**Locating the biaxial strain in the (001) plane at which Si2N2O (Cmc2_1) attains a given volume per atom**

To establish the biaxial strain in the (001) plane that gives Si2N2O (Cmc2_1) a volume per atom of 12.00 Å³ (tolerance 0.05 Å³), a series of PBE calculations was performed with GPAW. Runs are available at -2.4, -1.2, 0, +1.2 and +2.4 % and at no other settings.

An initial calculation at 0 % returned 12.28 Å³.
It is known that stretching a crystal usually gives it more volume. With the current value too high, the search moved to -1.2 %, where the result was 12.02 Å³.
This meets the target: at -1.2 %, the value is 12.02 Å³, reached after two runs.